## Which of the crystals that contain gold comes closest to a target Fermi velocity

The question is which of 8 crystals that contain gold has a Fermi velocity of 2.35 ×10⁵ m/s, within 0.30 ×10⁵ m/s. The Fermi velocity is calculated with rVV10 in VASP, one candidate at a time.

From earlier calculations, the volume per atom of each candidate is already known:

| candidate | volume per atom (Å³) |
|---|---|
| AlAuO2 (P4/mmm) | 13.21 |
| CoCu2Au (F-43m) | 13.75 |
| Cu2AuSn (F-43m) | 17.17 |
| InCu2Au (F-43m) | 16.58 |
| TiCu2Au (F-43m) | 14.98 |
| InAuO2 (P4/mmm) | 15.51 |
| ScAuO2 (P4/mmm) | 14.81 |
| Cu2AuPt (F-43m) | 15.24 |

For crystals that contain gold, earlier results suggest that a larger volume per atom usually comes with a higher Fermi velocity, so the choice follows that trend. I began with CoCu2Au and got a Fermi velocity of 1.64 ×10⁵ m/s. Since the result is below the target, I picked ScAuO2, with a larger volume per atom of 14.81 Å³, and got 2.47 ×10⁵ m/s. Close enough: this is the crystal that was wanted.